For TiN (rock salt), the transverse strain depends on the strain along [111] under uniaxial stress. The aim is a transverse strain of 0.60 %, within 0.06 %. We calculate it with SevenNet-l3i5 in SevenNet. Only the settings -2, -1, +1 and +2 % can be computed. Values between them are not available.

We begin at +1 %. The result is -0.31 %. So far the result is too low. It is known that a crystal that is stretched in one direction usually shrinks across it. The search therefore moves to -2 %. The value there is 0.63 %. The result is close enough to 0.60 %. The search is complete after two runs.